Target: a lattice parameter c of 4.4344 Å (tolerance 0.0020 Å) for Re (hcp), adjusted through the pressure. Method: r2SCAN, the unnamed code. Within this data set, the setting takes the values 0, 2.5, 5, 7.5 and 10 GPa only.

A first run was made at 0 GPa. It gives 4.4620 Å. It is known that pressure usually shortens the lattice parameters. As the value so far is too high, the next run used 5 GPa and yielded 4.4434 Å. A straight line through the last two runs reaches the target at about 7.4 GPa. The nearest available setting is 7.5 GPa, which gives 4.4344 Å. This value lies within the tolerance of the target, and the search stops here.